Our target is a minimum direct gap of 1.40 eV, with a tolerance of 0.10 eV. The candidates are 12 crystals of three elements. We compute their minimum direct gaps one by one with r2SCAN+D3(BJ)-ATM+SOC in the unnamed plane-wave code.

Earlier calculations provide one number per candidate, the mean nearest-neighbour distance. The table shows them.

| candidate | mean nearest-neighbour distance (Å) |
|---|---|
| Zn5CdTe6 (P31m) | 2.648 |
| W3MoS8 (P-6m2) | 2.405 |
| KCuO (I4/mmm) | 2.104 |
| Be5CdTe6 (P31m) | 2.465 |
| LaAlO3 (cubic perovskite) | 2.046 |
| NaTaO3 (cubic perovskite) | 2.132 |
| Hf2GeN4 (I-42d) | 1.914 |
| KAgO (I4/mmm) | 2.251 |
| HgZnTe2 (R3m) | 2.686 |
| GaTlS2 (P-6m2) | 2.465 |
| KLiO (I4/mmm) | 2.082 |
| MgHgTe2 (R3m) | 2.796 |

We can use a trend found in earlier results for crystals of three elements. In these crystals, the minimum direct gap is mostly smaller where the mean nearest-neighbour distance is larger. That guides our choice.

The search begins with MgHgTe2, which gives 0.42 eV. The last result lies below the target. We pick Be5CdTe6, since its mean nearest-neighbour distance of 2.465 Å is smaller. Its result is 2.46 eV. We draw a straight line through the last two results. It reaches the target near a mean nearest-neighbour distance of 2.637 Å. The closest candidate left is Zn5CdTe6 (2.648 Å), which gives 1.43 eV. The value matches the target within the tolerance. This crystal is the one sought, found after three runs.